Identifying, among crystals that contain barium, a crystal with a given maximum zone-centre phonon frequency without LO shift

Among 12 crystals that contain barium, a crystal with a maximum zone-centre phonon frequency without LO shift of 650 cm⁻¹, within 10 cm⁻¹, was sought by calculating the maximum zone-centre phonon frequency without LO shift of one candidate after another with MACE-MPA-0+D3(BJ) in MACE. The bulk modulus of each candidate is known from earlier calculations and is listed in the following table.

| candidate | structure | bulk modulus (GPa) |
|---|---|---|
| BaZrAl2O6 | P4/mmm | 183.03 |
| BaLaGaO4 | I4mm | 131.84 |
| Ba3Lu2O6 | I4/mmm | 92.65 |
| Ba2CaTi3O9 | Cmmm | 182.89 |
| Ba2TiPbO6 | P4/mmm | 139.29 |
| BaSrZr2O6 | Fm-3m | 159.12 |
| BaSrSeO | P4/mmm | 48.22 |
| Ba2CaTi3O9 | P-3m1 | 183.12 |
| BaSrBi4O12 | P2/m | 64.33 |
| Ba3Hf2SnO9 | P4/mmm | 155.46 |
| BaSrTi2O6 | Fm-3m | 181.27 |
| BaCaZr2O6 | Fm-3m | 161.78 |

In earlier results for crystals that contain barium, the bulk modulus and the maximum zone-centre phonon frequency without LO shift mostly rise together, and this relation guided which candidate came next.

The initial candidate, Ba3Lu2O6, has a calculated maximum zone-centre phonon frequency without LO shift of 548 cm⁻¹. The value being too low, the search turns to BaLaGaO4, which has a higher bulk modulus (131.84 GPa). Its calculated value is 571 cm⁻¹. This is too low, so a crystal with a higher bulk modulus is taken next: Ba3Hf2SnO9, with a bulk modulus of 155.46 GPa. It gives 726 cm⁻¹. The straight line connecting the two most recent results reaches the target at a bulk modulus of about 143.88 GPa, so Ba2TiPbO6, with 139.29 GPa, is calculated next. It gives 670 cm⁻¹. The search ended without a match. Taken together, the results and the rule that guided the search place the sought crystal at a bulk modulus between 131.84 GPa and 139.29 GPa, yet none of the remaining candidates falls within that interval. The closest value obtained was that of Ba2TiPbO6, at 670 cm⁻¹.